Re (hcp) and pressure: a step-by-step search for a wanted density

The task is to find the pressure at which Re (hcp) has a density of 21.02 g/cm³, give or take 0.04 g/cm³. We use PET-MAD-S 1.6 in UPET and try one setting after another. Only 0, 2.5, 5 and 10 GPa are available as settings for the runs, and any answer must be chosen from among them.

A first run at 2.5 GPa gives us 21.21 g/cm³.

Since the result so far is too high and since pressure raises the density, the sensible next step is 0 GPa. Running it gives 21.00 g/cm³. This is close enough to 21.02 g/cm³ to count as a match, so no further runs are needed. In total we made two runs.